Picking, from crystals that contain phosphorus, a crystal with a chosen maximum zone-centre phonon frequency without LO shift

Suppose a maximum zone-centre phonon frequency without LO shift of 334 cm⁻¹ is required, within 20 cm⁻¹. Which of 13 crystals that contain phosphorus provides it? We calculate candidates one at a time, using VASP with PBEsol.

Here are the candidates together with their mean nearest-neighbour distance, taken from earlier calculations.

\begin{tabular}{lr}
\hline
candidate & mean nearest-neighbour distance (Å) \\
\hline
WP (I4\_1md) & 2.45 \\
AlGaTlP3 (P3m1) & 2.39 \\
ScAlP2 (P-4m2) & 2.43 \\
CaPd2P2 (I4/mmm) & 2.47 \\
Ga2In3As3P2 (R3m) & 2.48 \\
B5SbAs2P2 (Imm2) & 2.04 \\
TiCoP (half-Heusler) & 2.33 \\
Al2GaIn2P5 (R3m) & 2.39 \\
Hf2PC (P-3m1) & 2.39 \\
GaTlAsP (P3m1) & 2.49 \\
NaHgP (P4/nmm) & 2.79 \\
B5As2P3 (R3m) & 1.97 \\
Al5Sb3P2 (R3m) & 2.49 \\
\hline
\end{tabular}

Among crystals that contain phosphorus, earlier results show that the maximum zone-centre phonon frequency without LO shift is mostly lower where the mean nearest-neighbour distance is larger. This rule guides the search.

1. The first candidate is AlGaTlP3, whose maximum zone-centre phonon frequency without LO shift comes out as 431 cm⁻¹.
2. To bring the value down, GaTlAsP is calculated (mean nearest-neighbour distance 2.49 Å, larger): 292 cm⁻¹.
3. The last two results, joined by a straight line, point to a mean nearest-neighbour distance of about 2.46 Å. Nearest among those left is WP (2.45 Å), which yields 450 cm⁻¹.
4. Too high, then. Next is Ga2In3As3P2, whose mean nearest-neighbour distance of 2.48 Å is larger, and it yields 349 cm⁻¹.

Since this crystal meets the target, the search is complete after four runs.